# Data for point defects in crystals that contain lutetium: locating a given maximum gap near the Fermi level

Calculations with PBE in VASP are used to find, among 9 point defects in crystals that contain lutetium, one whose maximum gap near the Fermi level is 3.48 eV within 0.02 eV. Candidates are taken one at a time.

Earlier calculations provide the change in volume per atom of every candidate, as listed in the following table.

```
candidate   crystal structure                      defect  change in volume (%)
LuAl2GaO6                  R3  Si-doped, cell of 40 atoms                  0.71
NaLuO2               I4_1/amd  Mg-doped, cell of 32 atoms                  0.76
LuScB2O6                  R-3  Ti-doped, cell of 40 atoms                 -2.19
LuYO3                    P3m1  Zr-doped, cell of 30 atoms                 -0.90
RbLuO2                   R-3m                    14.3% Hf                 -1.00
LuAl3O6                    R3  Hg-doped, cell of 40 atoms                  0.48
LuScSi2O7                  C2   F-doped, cell of 33 atoms                  2.42
Cs2LiLuCl6              Fm-3m  Sb-doped, cell of 40 atoms                  0.73
LuY2ScO6                   R3  Cd-doped, cell of 40 atoms                  0.05
```

Among point defects in crystals that contain lutetium, a larger change in volume per atom has mostly gone with a larger maximum gap near the Fermi level in earlier results, and the choice of candidates is guided by this.

Beginning with Zr-doped LuYO3, the result is 3.93 eV. This is too high, so the next candidate has a smaller change in volume per atom: Ti-doped LuScB2O6, with -2.19 %. It gives 3.00 eV. A linear estimate based on the last two results puts the required change in volume per atom at about -1.52 %. The nearest candidate left is RbLuO2 with 14.3% Hf, with -1.00 %, and the calculation gives 3.47 eV. Being within the tolerance, this crystal satisfies the search, and no further candidates are examined.